For Fe5Co2Ni3 (P2/m), we look for the strain along [010] under uniaxial stress that gives a transverse strain of -0.25 %, to within 0.06 %. Each run is a PBEsol calculation in VASP. Only the settings -2, -1, +1 and +2 % are open to calculation, and no values in between can be tried.

We begin at -1 % and obtain 0.28 %. So far the value is too high. Physics gives a clear hint here: a crystal that is stretched in one direction usually shrinks across it. Following that hint, we move to +1 % and obtain -0.29 %. This is within the tolerance, and the search ends here after two runs.